**Among crystals of space group C2/c: a crystal with a target maximum zone-centre phonon frequency without LO shift**

Here, 10 crystals of space group C2/c are candidates. One of them should have a maximum zone-centre phonon frequency without LO shift of 339 cm⁻¹, within 20 cm⁻¹. The candidates are calculated one by one with PET-OMat-S, using UPET. Earlier work provides volume per atom for each candidate, as listed in the following table.

```
candidate	volume per atom (Å³)
YGa2N3	11.668
Ba2MnO3	18.952
Ni2Pd	12.407
ScTaO4	11.348
RbFeTe2	35.728
V2S5	18.141
CsFeTe2	39.274
Si6Sn5	22.385
Li5HfP3	17.581
KFeTe2	33.140
```

Earlier results for crystals of space group C2/c show that those with a larger volume per atom mostly have a lower maximum zone-centre phonon frequency without LO shift. This is used to guide the choice.

The first choice is Ba2MnO3, with a result of 557 cm⁻¹. Too high a value is found. Next comes KFeTe2, whose volume per atom is larger, at 33.140 Å³. The result is 247 cm⁻¹. This is too low. So a crystal with a smaller volume per atom is taken next: Si6Sn5, with 22.385 Å³. It gives 351 cm⁻¹. The search ends with Si6Sn5. Its result, 351 cm⁻¹, meets the target of 339 cm⁻¹. The total is three runs.